Objective: find the strain along [0001] under uniaxial stress at which the uniaxial stress of LiNbO3 (R3c) reaches 1.5 GPa within 0.3 GPa. Each run is a PET-OMat-S+D3(BJ) calculation in UPET 0.3.1. Runs are available only at the following settings: -1.6, -0.8, +0.8 and +1.6 %.

First run: setting -0.8 %, result -1.4 GPa. As more stretching needs more tensile stress, a value that is too low indicates on which side to continue. The next run uses +0.8 % and yields 1.5 GPa. This meets the target within the tolerance, which concludes the search.